We determine the share of Sn replaced by Ge at which the mean nearest-neighbour distance of Sn2Te (P2_1/m) reaches 2.75 Å within 0.01 Å, using rVV10 calculations in the unnamed plane-wave code. We considered exclusively the values 0, 37.5, 50, 87.5 and 100 %.

At 87.5 %, the initial calculation yields 2.60 Å. The value falls short of the target. Since a single run gives no direction, we try 100 % next, obtaining 2.58 Å. The wrong direction was taken last time. A run at 50 % returns 2.73 Å. From a straight line through the two latest results, the target lies near 43 %. We use 37.5 %, the closest setting, and obtain 2.75 Å. This lies within the tolerance of the target, so the search ends after four runs.